**Finding a crystal with a target substitution energy among chlorine-doped crystals**

Which of 9 chlorine-doped crystals has a substitution energy of 1.12 eV, within 0.10 eV? We calculate the substitution energy of one candidate at a time with HSE06 in the unnamed plane-wave code.

Earlier calculations already give the distance to the site's neighbours of each candidate, listed below.

\begin{tabular}{lrrr}
\hline
candidate & crystal structure & defect & mean distance to neighbours (Å) \\
\hline
Cu3AsSe4 & I-42m & Cl-doped, cell of 32 atoms & 2.553 \\
PdTe & NiAs type & Cl-doped, cell of 32 atoms & 2.884 \\
Al4SeC2S & I-4 & Cl-doped, cell of 64 atoms & 2.564 \\
CdHg2Se2S & Cmc2\_1 & Cl-doped, cell of 36 atoms & 2.909 \\
Mg2GaCuSe4 & I-42m & Cl-doped, cell of 40 atoms & 2.722 \\
InP & rock salt & Cl-doped, cell of 32 atoms & 2.886 \\
Si & Cmcm & Cl-doped, cell of 60 atoms & 2.873 \\
BP & wurtzite & Cl-doped, cell of 72 atoms & 2.239 \\
MgCu2SiSe4 & Pmn2\_1 & Cl-doped, cell of 32 atoms & 2.600 \\
\hline
\end{tabular}

For chlorine-doped crystals, earlier results link the two properties in opposite directions: where the distance to the site's neighbours is larger, the substitution energy is mostly lower. That pattern steers the search.

For Cl-doped MgCu2SiSe4, the first candidate, the calculation returns 0.82 eV.

The result falls short. The next candidate, Cl-doped Al4SeC2S, has a smaller distance to the site's neighbours of 2.564 Å and yields 1.10 eV.

That matches the target of 1.12 eV, and the search ends after two runs.